Finding the biaxial strain in the (0001) plane that gives MgZn4CuO6 (P3m1) a chosen strain normal to the plane

For MgZn4CuO6 (P3m1), we look for the biaxial strain in the (0001) plane at which the strain normal to the plane equals 1.691 % within 0.300 %. Each run uses MACE-MPA-0 in MACE. The calculations cover only the settings -3, -1.5, +1.5 and +3 %.

We start the search at +3 %, which gives -3.353 %. So far the value is too low. Given that a crystal that is stretched in a plane usually gets thinner across it, the search turns to +1.5 %, where the calculation yields -1.608 %. A linear estimate from the last two runs places the target near -1.3 %. We run at -1.5 %, the closest available setting, and obtain 1.510 %. The value falls within the tolerance, which concludes the search.